## A worked example: setting the density of AlB2N3 (C2/m) through the pressure

Here the aim is to adjust the pressure until the density of AlB2N3 (C2/m) comes within 0.006 g/cm³ of 2.497 g/cm³. Each run is a calculation with rev-vdW-DF2 in VASP 6.6.1. The calculations can be carried out only at the following settings: 0, 0.5, 1, 1.5 and 2 GPa.

A first calculation is made at 1.5 GPa. The result is 2.526 g/cm³.

The current value is too high. From physics we expect the following: pressure raises the density. Following this, we continue with 1 GPa and obtain 2.496 g/cm³. This lies within the tolerance, and we stop the search at this point.